Which of the crystals that contain manganese has the wanted maximum atomic spin moment

The question was which of 12 crystals that contain manganese had a maximum atomic spin moment of 4.22 μB, within 0.10 μB. We calculated the maximum atomic spin moment one candidate at a time, with revTPSS in VASP 6.6.1. We started from earlier results. The table gives the volume per atom for each candidate.

| candidate | volume per atom (Å³) |
|---|---|
| MnAg3 (Cu3Au type) | 16.44 |
| MnSb (NiAs type) | 19.40 |
| MnAu3 (Cu3Au type) | 16.61 |
| MnCoTe (half-Heusler) | 16.05 |
| MnZnTeSe (P3m1) | 20.96 |
| MnCoS (half-Heusler) | 12.95 |
| MnCu3 (Cu3Au type) | 11.98 |
| MnAl (CsCl type) | 12.42 |
| MnFe (CsCl type) | 10.71 |
| MnGe2 (I4/mcm) | 14.21 |
| MnFeNiPd (P4mm) | 12.55 |
| Mn2FeSnC (P4/mmm) | 11.33 |

The choice followed earlier results for crystals that contain manganese. In these, the maximum atomic spin moment was mostly larger where the volume per atom was larger.

1. A first calculation on MnAu3 gave a maximum atomic spin moment of 4.11 μB.
2. That was too low. So a crystal with a larger volume per atom came next: MnSb, with 19.40 Å³. It gave 3.25 μB.
3. Against the rule of thumb, MnSb took us further from the target. Clearly volume per atom was not the only factor. The search continued. To bring the result up, we take a crystal with a larger volume per atom, namely MnZnTeSe at 20.96 Å³. Its result is 4.17 μB.

This was the crystal we were looking for. The search stopped.